The goal is to find, among 10 copper-doped crystals, one with a substitution energy of 2.6 eV to within 0.1 eV. We compute the substitution energy candidate by candidate, using PBE in the unnamed code. The table below lists the distance to the site's neighbours of each candidate, known from earlier calculations.

| candidate | crystal structure | defect | mean distance to neighbours (Å) |
|---|---|---|---|
| Mg2ZnAg | Heusler | Cu-doped, cell of 32 atoms | 2.808 |
| Zn2Al3InO8 | Cm | Cu-doped, cell of 28 atoms | 1.984 |
| AlAg6Sn | Pmm2 | Cu-doped, cell of 32 atoms | 2.894 |
| Mg3ZnO4 | P2/m | Cu-doped, cell of 32 atoms | 2.158 |
| CaZn2Sb2 | P-3m1 | Cu-doped, cell of 30 atoms | 2.692 |
| MgZn5O6 | Cm | Cu-doped, cell of 36 atoms | 2.012 |
| FeNi | Cmmm | Cu-doped, cell of 36 atoms | 2.530 |
| RuSi | P2_13 | Cu-doped, cell of 64 atoms | 2.691 |
| NiPdPt2Si4 | Pm | Cu-doped, cell of 32 atoms | 2.627 |
| Rb2MnS2 | Ibam | Cu-doped, cell of 30 atoms | 2.412 |

So for copper-doped crystals, earlier results say the distance to the site's neighbours and the substitution energy mostly move in opposite directions. A larger distance to the site's neighbours tends to mean a lower substitution energy, and we pick on that basis.

We start with Cu-doped CaZn2Sb2, whose substitution energy comes out as 0.4 eV.

This undershoots. The search turns to Cu-doped MgZn5O6, whose distance to the site's neighbours is smaller at 2.012 Å. The result is 2.6 eV.

Here we have it: this crystal is the one we wanted.